At which strain along [100] under uniaxial stress does the volume per atom of VO2 (rutile) come to 9.604 Å³, within 0.004 Å³? Calculations with PBEsol, carried out in Quantum ESPRESSO 7.5, are used to answer this. Calculations can be carried out only at the following settings: -2, -1, 0, +1 and +2 %.

The first run, at +1 %, gives 9.644 Å³. It is known that stretching a crystal usually gives it more volume. As the value so far is too high, the next setting lies on the side this indicates, and the run at 0 % gives 9.626 Å³.

The straight line through the two most recent results meets the target at roughly -1.2 %. At -1 %, the nearest setting available, the result is 9.604 Å³. This lies within the tolerance of the target value, and no further runs are needed.